## Matching a set effective electron mass within a group of crystals of space group P3m1

We look among 12 crystals of space group P3m1 for an effective electron mass of 0.09 mₑ within 0.01 mₑ, calculating one candidate after another with PBE in SIESTA.

The table lists the minimum direct gap of every candidate, as known from earlier calculations.

| candidate | minimum direct gap (eV) |
|---|---|
| Zn5Cd3S8 | 1.409 |
| Zn4TeSeS2 | 0.411 |
| Al3As2P | 2.068 |
| ZnCd3Hg2Te6 | 0.304 |
| SiSn3O8 | 1.527 |
| Mg2ZnCdO4 | 0.947 |
| Mg2Cd2HgS5 | 0.884 |
| Mg2Cd2HgSe5 | 0.504 |
| YScInN3 | 2.049 |
| LaAlO3 | 2.331 |
| Ga5In3P8 | 0.667 |
| Mg2Cd2HgTe5 | 0.636 |

For crystals of space group P3m1, earlier results link a larger minimum direct gap mostly to a larger effective electron mass. The next candidate is picked accordingly.

Start with Mg2ZnCdO4: 0.23 mₑ. To come down, the search turns to a smaller minimum direct gap: ZnCd3Hg2Te6 (minimum direct gap 0.304 eV) yields 0.03 mₑ. Linear estimate from the last two results: minimum direct gap about 0.497 eV. Closest remaining: Mg2Cd2HgSe5 at 0.504 eV, result 0.09 mₑ. So this crystal is the one sought.